### Looking through crystals of four elements for the target formation energy

We search 11 crystals of four elements for one with a formation energy of -1.20 eV/atom, give or take 0.09 eV/atom, running PBEsol in VASP 6.6.1 for one candidate at a time.

For guidance we list the known mean atomic mass of each candidate:

| candidate | structure | mean atomic mass (u) |
|---|---|---|
| BaSrNb4O12 | P2/m | 43.81 |
| NbMo2CN2 | P3m1 | 54.14 |
| Mg2Zn3CdS6 | P31m | 45.79 |
| Nb4Zn3In6Si3 | Pmm2 | 83.81 |
| Mn2FeAuO6 | R3 | 45.87 |
| NbWMo2Ge8 | Pmmm | 87.47 |
| Rb2Mg2I3Br3 | P-6m2 | 84.00 |
| Zn3TlAs2P | P-6m2 | 83.05 |
| AlGaInSb3 | Cm | 96.13 |
| Hf2Ni8AsP3 | Amm2 | 71.03 |
| Li12Sc4SO11 | Amm2 | 16.83 |

Earlier results for crystals of four elements show that those with a higher mean atomic mass mostly have a higher formation energy. This guides the choice of candidates.

First candidate: NbWMo2Ge8. Its formation energy comes out at -0.22 eV/atom. Too high. We pick Hf2Ni8AsP3 with a lower mean atomic mass of 71.03 u and obtain -0.79 eV/atom. From the last two results, a straight line places the target at a mean atomic mass of about 59.20 u. NbMo2CN2, with 54.14 u, lies closest and yields -0.66 eV/atom. This does not fit the rule of thumb: NbMo2CN2 lands further from the target. Other things besides the mean atomic mass matter, so we keep searching. We need a lower value and turn to BaSrNb4O12, with a lower mean atomic mass of 43.81 u. It returns -2.95 eV/atom. We fit a straight line to the last two results and find a mean atomic mass of about 51.70 u. Among the rest, Mn2FeAuO6 (45.87 u) is nearest. It gives -1.22 eV/atom. This is the crystal we want, and the search ends.